# The band gap across crystals of space group P-43m that contain nitrogen and the search for a target value

Goal: a band gap of 2.903 eV, within 0.200 eV, among 10 crystals of space group P-43m that contain nitrogen. Method: PBE0 in VASP, applied to one candidate after another. Before these calculations, all structures had been relaxed with PBEsol. The table gives the known mean atomic mass of each candidate:

| candidate | mean atomic mass (u) |
|---|---|
| GaAl3N4 | 25.8 |
| Sc3GaN4 | 32.6 |
| Cs4BrN | 104.3 |
| Li4Zn4PN3 | 30.2 |
| Cs4NCl | 96.8 |
| Ga3InN4 | 47.5 |
| Al3InN4 | 31.5 |
| Cu4NF | 47.9 |
| Ga3AlN4 | 36.5 |
| Y3GaN4 | 49.1 |

Among crystals of space group P-43m that contain nitrogen, a higher mean atomic mass mostly goes with a smaller band gap. Earlier results show this. It guides which candidate to try next.

First candidate: GaAl3N4, with a band gap of 5.382 eV. We are above the target. We pick a crystal with a higher mean atomic mass. That is Cu4NF, with 47.9 u, and it gives 1.858 eV. Drawing a straight line through the last two results gives about 41.3 u for the mean atomic mass. Of those left, Ga3AlN4 (36.5 u) is nearest: 4.386 eV. The linear estimate from the last two results is a mean atomic mass of about 43.2 u. Among the remaining candidates, Ga3InN4 is nearest, with 47.5 u. The result is 2.913 eV. The target was 2.903 eV. This crystal meets it, so the search stops here.